Target: density of GaInN2 (P3m1) equal to 6.489 g/cm³ within 0.020 g/cm³, varying biaxial strain in the (0001) plane. Method SevenNet-l3i5, code SevenNet 0.13.0. There are no runs outside -2, -1, 0, +1 and +2 %, so intermediate settings cannot be checked.

The initial calculation at 0 % gives 6.357 g/cm³. The last value is too low, and stretching a crystal usually lowers its density. The next setting is therefore -2 %, with a result of 6.542 g/cm³. A straight-line estimate through the last two runs gives about -1.4 %. Running the nearest setting, -1 %, yields 6.448 g/cm³. The target of 6.489 g/cm³ falls between the results for -2 % and -1 %, which are adjacent settings, and both miss it by more than the tolerance. Best available: -1 %, giving 6.448 g/cm³. A straight line between the two reaches the target near -1.4 %.